For RuSi (CsCl type), the aim is a maximum zone-centre phonon frequency without LO shift of 260 cm⁻¹, within 3 cm⁻¹, by adjusting the biaxial strain in the (001) plane. Each run is calculated with PET-OMat-S in UPET. Calculations are available only at -2, -1, 0, +1 and +2 %.

The search starts at 0 %, which gives 230 cm⁻¹. The value falls short of the target, and the way to go is not yet known. A run at -2 % gives 260 cm⁻¹. This is close enough to the target, and two runs suffice.